My goal was a mean nearest-neighbour distance of 2.291 Å for HfGeSnC (R3m), within 0.001 Å, by adjusting the pressure. I did the calculations in SIESTA 5.4.2 at the PBEsol level. The settings available to me are 0, 1, 2 and 3 GPa, and nothing in between.

The first calculation was at 2 GPa. It came out at 2.299 Å. The last result was too high, and since pressure usually brings the atoms closer together, 3 GPa was the sensible next setting. That run gave 2.292 Å. This is close enough to 2.291 Å, and the search ended with that run.